The aim here is to find the pressure at which the density of TaSi5Ge6 (P-4m2) reaches 4.800 g/cm³, within 0.020 g/cm³. Calculations with GFN1-xTB in tblite provide the answer. Runs are available at 0, 2, 4 and 6 GPa and at no other settings.

To begin with, a run at 0 GPa gives 4.586 g/cm³.

It is known that pressure raises the density. Since the value found so far is too low, the search shifts accordingly to 2 GPa, where the result is 4.699 g/cm³.

Fitting a straight line to the last two points puts the target near 3.8 GPa. At 4 GPa, the nearest setting available, the result is 4.801 g/cm³.

The result sits close enough to the target to count as a hit, and the search finishes after three runs.